We look for a crystal with a minimum direct gap of 3.1 eV, within 0.1 eV, among 12 crystals of three elements, calculating one candidate after another with HSE06 in VASP. Each structure had first been relaxed with PBEsol, a separate method from that used for the calculations themselves. For every candidate, the mean atomic mass is known in advance:

```
candidate,structure,mean atomic mass (u)
Ge2SnO6,C2/c,40
Li2HfO3,C2/c,40
Cs2PdCl4,P4/mmm,73
Ca2SeS,P-6m2,48
K5LiSe3,P-62m,49
Lu3InN4,P4/mmm,87
AlGa5P6,P3m1,47
SrMnO3,I4/mcm,38
Al2GaSb3,Imm2,81
In8AsP7,Fmm2,76
Si5PbN8,F-43m,33
FeSbO3,R3c,45
```

Previous results for crystals of three elements suggest a useful rule: where the mean atomic mass is higher, the minimum direct gap is mostly smaller. The search makes use of this.

1. First up is AlGa5P6: its minimum direct gap comes out at 2.3 eV.
2. That is too low, so the next candidate should have a lower mean atomic mass: Si5PbN8, with 33 u. It gives 3.8 eV.
3. Too high, so we turn to a higher mean atomic mass, choosing Ge2SnO6 (40 u), which gives 4.1 eV.
4. The result for Ge2SnO6 is further from the target than before, against the rule of thumb, which means the mean atomic mass does not tell the whole story. The search goes on regardless. Since the value is above the target, a crystal with a higher mean atomic mass comes next. FeSbO3, whose mean atomic mass is 45 u, yields 3.1 eV.

That settles it: this is the crystal that meets the target of 3.1 eV.